We seek the biaxial strain in the (001) plane at which the density of NiCu4Ag2 (I4mm) comes to 9.909 g/cm³, within 0.005 g/cm³. Each run is a calculation with PBEsol in VASP. Calculations can be run only at the settings -4.5, -3, -1.5 and 0 %.

The search starts at 0 %, where the value is 9.856 g/cm³. The value so far is too low. It is known that stretching a crystal usually lowers its density. The next setting is therefore -3 %, on the side this points to. It gives 9.911 g/cm³. The tolerance is satisfied. The search therefore ends. Interpolation puts the setting for exactly 9.909 g/cm³ at about -2.89 %.